Which of 10 crystals of space group P6_3/mmc has a volume per atom of 21.9 Å³, within 0.4 Å³? I calculate the volume per atom with PBE in Quantum ESPRESSO 7.5, one candidate at a time.

For every candidate, the mean atomic mass is known in advance and given below.

\begin{tabular}{lr}
\hline
candidate & mean atomic mass (u) \\
\hline
MoC & 54.0 \\
YAuO2 & 79.5 \\
ScCd3 & 95.5 \\
YCuO2 & 46.1 \\
TaPbS2 & 113.1 \\
TiC & 29.9 \\
CuScO2 & 35.1 \\
YAgO2 & 57.2 \\
Pd2Ge & 95.2 \\
VCoP2 & 43.0 \\
\hline
\end{tabular}

I choose the next candidate using a trend seen earlier for crystals of space group P6_3/mmc: where the mean atomic mass is higher, the volume per atom is mostly larger as well. The search begins with YCuO2. Its volume per atom is 15.6 Å³. Below the target. A crystal with a higher mean atomic mass comes next, Pd2Ge with 95.2 u, giving 15.3 Å³. The rule of thumb fails for Pd2Ge: its result is further from the target. So the mean atomic mass does not settle it, and I keep searching. Since the value was below the target, the search moved to a higher mean atomic mass with TaPbS2, at 113.1 u, which gave 22.1 Å³. With this crystal the search is complete after three runs.